Tuning the density of Ca3H2I4 (I4/mmm) by pressure

The target is a density of 3.317 g/cm³ for Ca3H2I4 (I4/mmm), with an accepted deviation of 0.040 g/cm³. The required pressure is found from a series of r2SCAN+rVV10 calculations in VASP 6.6.1. No setting other than 0, 1.5, 3 and 6 GPa can be used in a run.

The first run is made at 3 GPa and gives 3.507 g/cm³. Because pressure raises the density and the current value is too high, 0 GPa is chosen for the next run. It yields 3.047 g/cm³. From a linear estimate based on the last two results, the target is expected near 1.8 GPa. The closest setting that can be used is 1.5 GPa, where 3.302 g/cm³ is obtained. This result is accepted as within the tolerance, and the search is concluded.

A complete record of the runs is given in the following table, ordered as they were performed.

```
pressure (GPa),density (g/cm³)
3,3.507
0,3.047
1.5,3.302
```